This search looks for a crystal with a minimum direct gap of 3.9 eV, within 0.2 eV, among 14 crystals of two elements. Each candidate is calculated separately with LDA as implemented in the unnamed code.

The candidates and their known mean atomic mass are listed below.

| candidate | mean atomic mass (u) |
|---|---|
| MgS (rock salt) | 28 |
| ZnS (wurtzite) | 49 |
| SiC (wurtzite) | 20 |
| SiC (zinc blende) | 20 |
| InP (zinc blende) | 73 |
| AlN (wurtzite) | 20 |
| TiO2 (anatase) | 27 |
| YN (rock salt) | 51 |
| TlBr (CsCl type) | 142 |
| BN (wurtzite) | 12 |
| MgTe (zinc blende) | 76 |
| CdTe (zinc blende) | 120 |
| Mg2Ge (antifluorite) | 40 |
| GaAs (zinc blende) | 72 |

Earlier results for crystals of two elements show that those with a higher mean atomic mass mostly have a smaller minimum direct gap. This guides the choice of candidates.

The first candidate is YN, with a calculated minimum direct gap of 0.4 eV.

With the value too low, the next choice is BN, whose mean atomic mass of 12 u is lower. The calculation gives 8.3 eV.

This is above the target, so a crystal with a higher mean atomic mass is taken next: ZnS, with a mean atomic mass of 49 u. It gives 2.2 eV.

A linear estimate from the last two results puts the target near a mean atomic mass of 39 u. The nearest remaining candidate is Mg2Ge (40 u), which yields 1.2 eV.

For Mg2Ge, the result departs from the target instead of approaching it. This indicates that the mean atomic mass does not account for everything. The search continues nonetheless. With the value too low, the next choice is SiC (wurtzite), whose mean atomic mass of 20 u is lower. The calculation gives 3.9 eV.

The calculation for SiC (wurtzite) yields 3.9 eV and thereby meets the target, after five runs.